To find the pressure that brings the volume per atom of AlBPN (P3m1) to 11.46 Å³, within a tolerance of 0.02 Å³, a sequence of WC calculations was run with Quantum ESPRESSO. It should be kept in mind that the available settings are limited to 0, 2, 4 and 8 GPa.

The opening run is made at 2 GPa and returns 11.33 Å³. The result so far was too low, and since pressure lowers the volume per atom, the next run used 0 GPa, which gave 11.46 Å³. This value is within the tolerance of the target, so no further runs were needed, and the search was complete after two runs.